# Locating a crystal with a chosen formation energy among crystals that contain lead

The question here is which of 9 crystals that contain lead has a formation energy of -2.3726 eV/atom to within 0.1000 eV/atom. We calculate the formation energy candidate by candidate with PBE, using SIESTA 5.4.2. Earlier calculations give the volume per atom for every candidate, as summarised in the following table.

| candidate | volume per atom (Å³) |
|---|---|
| Hg2PbP2 (Cmcm) | 23.74 |
| LaTaPb2O6 (C2/m) | 15.98 |
| Zr2SiPbO8 (I-4m2) | 12.92 |
| CuPbO2 (P4/mmm) | 14.18 |
| ZrTiPb2O6 (Amm2) | 14.06 |
| HfSn2Pb3O9 (P4/mmm) | 14.40 |
| CsPbBr3 (Amm2) | 41.71 |
| Si4Ge3Pb3 (Imm2) | 28.00 |
| SnPb6Te6Se (R3m) | 34.67 |

In earlier results for crystals that contain lead, candidates with a larger volume per atom mostly also had a higher formation energy, so we let the volume per atom steer the search.

1. For Hg2PbP2, the first candidate, we obtain -0.0554 eV/atom.
2. This is too high, so we turn to a crystal with a smaller volume per atom: Zr2SiPbO8, whose volume per atom is 12.92 Å³. It gives -2.4314 eV/atom.

This meets the target of -2.3726 eV/atom within the tolerance, so the search ends with this crystal.